Here the question is at which biaxial strain in the (001) plane the band gap of WSeS (Cm) comes to 1.313 eV (within 0.010 eV). Calculations with HSE06@PBE in GPAW provide the answer. We used structures that had previously been relaxed with PBE+D3(BJ). Runs are available at -2, -1, 0, +1 and +2 % and at no other settings.

Beginning at -2 %, we find 1.423 eV. Because the first run was already at a limit of the range and came out too high, the remaining choices all fall on one side. 0 % was next in line and produced 1.357 eV. Following a straight line through the two most recent runs, we expect the target around +1.3 %. At +1 %, the nearest available setting, we obtain 1.336 eV. From a straight line through the last pair of results, the target should be reached near +2.1 %. The nearest setting available to us is +2 %, and it yields 1.281 eV. The search ends without a match. Settings +1 % and +2 % are neighbours, and their results bracket the target of 1.313 eV without either falling within the tolerance. The closest is +1 %, with 1.336 eV. Interpolating linearly between them puts the target at roughly +1.4 %.